A search through crystals that contain aluminium for a specific density

The question is which of 10 crystals that contain aluminium has a density of 4.6 g/cm³, within 0.2 g/cm³. The density is calculated with r2SCAN in the unnamed plane-wave code, one candidate at a time.

The mean atomic mass of each candidate, known in advance, is listed here.

```
candidate	structure	mean atomic mass (u)
Al3PtRu2	P4/mmm	79.69
AlGa2InAsN3	Cm	49.77
Al3As2P	P3m1	43.63
AlGa2InSb4	P3m1	96.04
AlIn3P4	P-43m	61.92
AlGaInP3	C222_1	50.74
ZnAlSeN	R3m	46.34
AlAg5	P-62m	94.39
Al2Ga3InP6	C2	46.98
Al2CuIr	Cmme	77.43
```

What helps in picking candidates is that, for crystals that contain aluminium, earlier results mostly pair a higher mean atomic mass with a higher density. I started with Al3As2P, which gives 3.3 g/cm³. We are below the target, so I chose AlGaInP3, which has a higher mean atomic mass (50.74 u). The calculation gives 3.8 g/cm³. The linear estimate through the last two runs is a mean atomic mass near 62.12 u. The best match left is AlIn3P4, with 61.92 u, giving 4.2 g/cm³. Drawing a straight line through the last two points, the target sits near a mean atomic mass of 73.10 u. The closest remaining crystal is Al2CuIr, at 77.43 u, which gives 9.7 g/cm³. The search stops here with nothing found. Based on the runs so far and the rule used to pick candidates, the mean atomic mass of the crystal we are looking for has to be between 61.92 u and 77.43 u. Of the candidates not yet tried, none lands inside that window. For reference, the best we saw was 4.2 g/cm³ for AlIn3P4.